Using LDA in VASP, we look for the share of Y replaced by Sc that brings the band gap of Y3AlGaIn3N8 (Cm) to 1.218 eV, allowing a tolerance of 0.004 eV. It should be kept in mind that the calculations were restricted to 0, 33.3, 66.7 and 100 %.

At 100 %, the initial run returns 1.269 eV. Starting from an end setting, the search obtained a value above the target, so only settings on the opposite side remain under consideration. Of these, 33.3 % is taken next and gives 1.216 eV. With the result now inside the tolerance, the search ends. It required two runs in all.